**Choice of pressure for a target maximum zone-centre phonon frequency without LO shift in CoSi (P2_13)**

We look for the pressure at which CoSi (P2_13) has a maximum zone-centre phonon frequency without LO shift of 445 cm⁻¹, within 1 cm⁻¹. The runs use PET-OMAD-S in UPET. Runs can be carried out at 0, 1.5, 3 and 4.5 GPa and at no other setting.

Starting at 0 GPa gives 435 cm⁻¹. The first run, made at the end of the available range, gave too low a value. This leaves the settings on one side only. Of these, 1.5 GPa is next, and it yields 440 cm⁻¹. From the last two runs, a straight line puts the target near 3.0 GPa. Taking the closest setting, 3 GPa, gives 445 cm⁻¹. The result lies within the tolerance, and the search stops here, after three runs.